Among 10 crystals of space group R3c that contain sulfur, the aim is one with a minimum direct gap of 1.170 eV, give or take 0.040 eV. The minimum direct gap is calculated with PBEsol in GPAW for one candidate after another.

As a starting point, here is the formation energy of each candidate from earlier calculations.

```
candidate	formation energy (eV/atom)
Cu3SbS3	-0.211
TaAgS3	-0.581
NaTaS3	-0.965
Au3PS3	-0.036
KTaS3	-1.044
LiTaS3	-1.008
NaSbS3	-0.326
Ag3PS3	-0.095
Ag3SbS3	-0.133
Au3SbS3	-0.112
```

Earlier results for crystals of space group R3c that contain sulfur show that those with a higher formation energy mostly have a larger minimum direct gap as well, which helps guide the choice.

To begin, TaAgS3 is calculated. Its minimum direct gap is 0.853 eV. Below the target, then. Next in line is Cu3SbS3, chosen for its higher formation energy of −0.211 eV/atom, and it gives 1.156 eV. This is the crystal the search was looking for, found after two runs.